### A search for a target lattice parameter a of Cd4SnTe2S3 (I4mm) by adjusting the pressure

The aim is to find the pressure at which the lattice parameter a of Cd4SnTe2S3 (I4mm) reaches 4.1941 Å, within 0.0020 Å. Calculations with PET-OMat-S in UPET are used to answer this. The choice is limited to 0, 0.5, 1 and 1.5 GPa, because runs were possible only at these settings.

At 0 GPa, the first calculation gives 4.2110 Å.

Up to this point the value was too high. It is known that pressure usually shortens the lattice parameters, so the search moved to 0.5 GPa and obtained 4.1946 Å. This meets the target within the tolerance, which ended the search.